At which biaxial strain in the (0001) plane does the in-plane stress of Ba3CaRu2O9 (P-3m1) reach -3.11 GPa, within 0.60 GPa? Runs with LDA in SIESTA answer this. The choice is limited to -2, -1, +1 and +2 %, since calculations are possible at these settings and at no others.

A first run at +1 % yields 2.79 GPa. It is known that more stretching needs more tensile stress. Because the current value is too high, the next run used -2 % and obtained -6.13 GPa. A linear estimate puts the target at roughly -1.0 %, so the next run is at -1 %, the closest setting. It gives -2.99 GPa. Since the result is within the tolerance, the search ends.

The following table gathers these runs in the order in which they were made.

| strain (%) | in-plane stress (GPa) |
|---|---|
| 1 | 2.79 |
| -2 | -6.13 |
| -1 | -2.99 |